It is to be determined which of 13 crystals of space group R-3 reaches a band gap of 3.621 eV, with a tolerance of 0.200 eV. The calculations are run one candidate at a time in Quantum ESPRESSO 7.5, with PBEsol. Prior to these calculations, the structures were relaxed with PBE. For each candidate, the mean atomic mass is known beforehand. These values are listed here.

| candidate | mean atomic mass (u) |
|---|---|
| ZnGeO3 | 37 |
| Ba2TaBiS6 | 86 |
| W3MoO12 | 52 |
| La2ZnNiS6 | 59 |
| ZnSiO3 | 28 |
| Ba2CdB6O12 | 31 |
| SrSnB2O6 | 32 |
| ZnSnO3 | 46 |
| Al2O3 | 20 |
| Li2TaNbO6 | 38 |
| La4Hf3O12 | 68 |
| HfSn3O8 | 55 |
| MgSiO3 | 20 |

Previous calculations on crystals of space group R-3 mostly show a smaller band gap for those with a higher mean atomic mass. The search was guided accordingly.

ZnSnO3 is calculated first, and its band gap comes out as 1.218 eV. Too low a value is found, so the search moves to a lower mean atomic mass. For Al2O3, with 20 u, 5.554 eV is obtained. Fitting a straight line to the last two results gives a mean atomic mass of about 32 u. So SrSnB2O6 is next, at 32 u. Its result is 3.522 eV. The target of 3.621 eV is met within the tolerance, so this crystal is the one that was looked for.